Selection of a crystal of prescribed effective electron mass from crystals that contain oxygen

The target is an effective electron mass of 0.60 mₑ ± 0.01 mₑ. Among 8 crystals that contain oxygen, candidates are calculated one by one using PBE+D3(BJ) (VASP). All structures had been relaxed with r2SCAN prior to these calculations. From earlier calculations, the candidates have the following band gaps:

| candidate | band gap (eV) |
|---|---|
| MgSiO3 (P2_1/c) | 4.9 |
| ZnCdSiO4 (Imma) | 1.7 |
| MgZnSiO4 (Imma) | 3.2 |
| LaLuAl2O6 (P-3m1) | 3.3 |
| SiO2 (P6_3/mmc) | 5.5 |
| MgGa2O4 (Imma) | 2.8 |
| MgZn2CdSi2O8 (C2/m) | 2.3 |
| In4Te5O (Cm) | 0.7 |

Earlier results for crystals that contain oxygen show that a larger band gap mostly accompanies a larger effective electron mass. This trend guides the choice of candidates. The first candidate, In4Te5O, gives an effective electron mass of 0.15 mₑ. The result is too low. Next is a crystal with a larger band gap: SiO2, with 5.5 eV. It gives 0.60 mₑ. This is the crystal that was sought, and the search ends.